Here we have 9 single layers, and we want the one whose effective electron mass is 0.31 mₑ, within 0.03 mₑ. We'll compute effective electron mass candidate by candidate with PBE in SIESTA 5.4.2.

From earlier calculations we already know the band gap for every candidate. The table lists them.

| candidate | band gap (eV) |
|---|---|
| MnI2 | 1.325 |
| Hf4SeS7 | 1.091 |
| BiCl3 | 3.297 |
| PbI2 | 2.653 |
| Zr3TiS8 | 0.705 |
| Ge4SeS7 | 0.496 |
| SiF4 | 6.467 |
| ScSbTeSe2 | 1.272 |
| BiSbTeSe2 | 0.827 |

For single layers, a larger band gap has mostly gone with a larger effective electron mass in earlier results, so that's a useful guide here.

We begin with SiF4 and get an effective electron mass of 0.76 mₑ.

Too high. Next is BiCl3, whose band gap is smaller at 3.297 eV, and it gives 0.88 mₑ.

So BiCl3 took us further from the target, even though band gap said otherwise. Band gap is only a rough guide, and the search continues. Since the result is above the target, we pick Zr3TiS8 with its smaller band gap of 0.705 eV. That gives 0.48 mₑ.

The value being too high, the search turns to Ge4SeS7, which has a smaller band gap (0.496 eV). Its calculated value is 0.29 mₑ.

This crystal fits, and the search ends after four runs.